I search for the thickness of a film with (10-11) faces that brings the mean nearest-neighbour distance of MgB2 (P6/mmm) to 1.927 Å ± 0.002 Å, calculating with r2SCAN+rVV10 in the unnamed plane-wave code. Available settings: 6.3, 8.5, 10.6 and 12.7 Å. Calculations at other settings are not possible.

Starting at 12.7 Å, I get 1.950 Å.

My first run used the setting at one end of the range, and its result came out too high. That leaves only settings on one side, so I ran 8.5 Å next, which gives 1.926 Å.

That is within the tolerance, so the search ends here.